Which of the crystals of three elements has the wanted maximum zone-centre phonon frequency without LO shift

Among 15 crystals of three elements, the aim is one with a maximum zone-centre phonon frequency without LO shift of 301 cm⁻¹, within 20 cm⁻¹. Candidates are calculated one after another with SevenNet-l3i5+D3(BJ) in SevenNet 0.13.0. For each candidate, the mean nearest-neighbour distance is known from previous calculations:

| candidate | structure | mean nearest-neighbour distance (Å) |
|---|---|---|
| Zr4HfO10 | I4/mmm | 2.2085 |
| PbTiO3 | P4mm | 2.0084 |
| CaMg4O5 | Immm | 2.1120 |
| InAlSb2 | P-4m2 | 2.7119 |
| Sb2Te2Se | C2/m | 2.9325 |
| ZrHf3O8 | C222 | 2.0607 |
| K2BrCl | R-3m | 3.1810 |
| Rb3Cr2Cl9 | P6_3/mmc | 2.5662 |
| ZnSn3O4 | Pmm2 | 2.1219 |
| HfSnS4 | P2/m | 2.5527 |
| LuTaO4 | P-4m2 | 2.0898 |
| Zn4CdTe5 | R3m | 2.6597 |
| AlInO3 | R3m | 1.9464 |
| CaTiO3 | P4mm | 1.9907 |
| LiGaO2 | P4/mmm | 1.9178 |

Earlier results for crystals of three elements show that those with a larger mean nearest-neighbour distance mostly have a lower maximum zone-centre phonon frequency without LO shift. I used this to choose the candidates.

1. First candidate: AlInO3, giving 643 cm⁻¹.
2. Too high. I moved to a larger mean nearest-neighbour distance with Rb3Cr2Cl9 (2.5662 Å), which gives 386 cm⁻¹.
3. The linear estimate from the last two results is a mean nearest-neighbour distance of about 2.7712 Å. The closest remaining candidate is InAlSb2, at 2.7119 Å, giving 290 cm⁻¹.

The target is met by InAlSb2, with 290 cm⁻¹, after three runs in total.